Which strain along [1-100] under uniaxial stress gives W4Te3Se5 (P3m1) the volume per atom we want?

I want the volume per atom of W4Te3Se5 (P3m1) to come to 21.439 Å³, within 0.010 Å³, and I search for the strain along [1-100] under uniaxial stress that achieves this with PBE+D3(BJ) calculations in VASP 6.6.1. You can choose among -1.5, -1, -0.5 and 0 %, since these are the settings at which runs can be done.

Starting at -0.5 %, I obtain 21.365 Å³. The current result is too low. I use the fact that stretching a crystal usually gives it more volume to choose the side, and run 0 %. The result is 21.433 Å³. Close enough: the search finishes here, after two runs in total.